Target: lattice parameter c of GaInP2 (P-4m2) equal to 5.79 Å ± 0.01 Å, varying the share of P replaced by As. Method: PBEsol, run in VASP. Calculations are available only at the following settings: 0, 25, 50, 75 and 100 %.

Starting at 0 %, the result is 5.69 Å. With 50 %, the next run gives 5.79 Å. This setting was chosen because the first run, made at the outermost available setting, gave a value below the target, which leaves settings on one side only. The deviation from 5.79 Å is within the tolerance. The search is complete after two runs.